The Fermi velocity of FeNi (P4/mmm) as a function of pressure

This exercise finds the pressure giving FeNi (P4/mmm) a Fermi velocity of 4.760 ×10⁵ m/s, within 0.005 ×10⁵ m/s. All runs are PBE calculations in FLEUR. The geometries used here come from earlier relaxations with PBEsol. Only the settings 0, 5, 10 and 15 GPa are available for runs.

Starting at 5 GPa gives 4.805 ×10⁵ m/s. This is too high, and one run does not show which way to go. A second run at 15 GPa gives 4.858 ×10⁵ m/s. A straight line through the last two points hits the target at about -3.5 GPa. At 0 GPa, the closest available, we obtain 4.759 ×10⁵ m/s. This falls within the tolerance. The search is complete after three runs.